To find which of 9 crystals that contain oxygen had a volume per atom of 9.914 Å³ (tolerance 0.100 Å³), I calculated the volume per atom candidate by candidate using VASP with PBE.

The mean atomic mass of each candidate was already known and is listed below.

| candidate | structure | mean atomic mass (u) |
|---|---|---|
| MgCdSn2O6 | R3 | 47 |
| GeSnBi2O7 | Imma | 66 |
| La3Ti2N3O4 | Immm | 52 |
| Ce2AlFeO6 | P4/mmm | 46 |
| GaCuC2O6 | R-3 | 25 |
| Mg3CdO4 | C2/m | 31 |
| Mg2ZnCdO4 | Amm2 | 36 |
| SiGeSn6O16 | Immm | 45 |
| K3PtO2 | P4_2/mnm | 57 |

I relied on a trend seen in earlier results for crystals that contain oxygen: a higher mean atomic mass mostly came with a larger volume per atom. The search began with Ce2AlFeO6, for which I got 10.930 Å³. Since the value was too high, I went for SiGeSn6O16, with a lower mean atomic mass of 45 u. It came out at 11.620 Å³. The step to SiGeSn6O16 led away from the target, against expectation, so the mean atomic mass did not tell the whole story. The search continued. Since the value was too high, I went for Mg3CdO4, with a lower mean atomic mass of 31 u. It came out at 10.680 Å³. Too high, so I moved to a lower mean atomic mass and tried GaCuC2O6, whose mean atomic mass is 25 u. The result was 9.911 Å³. The result was within the tolerance, so the search among the crystals ended here after four runs.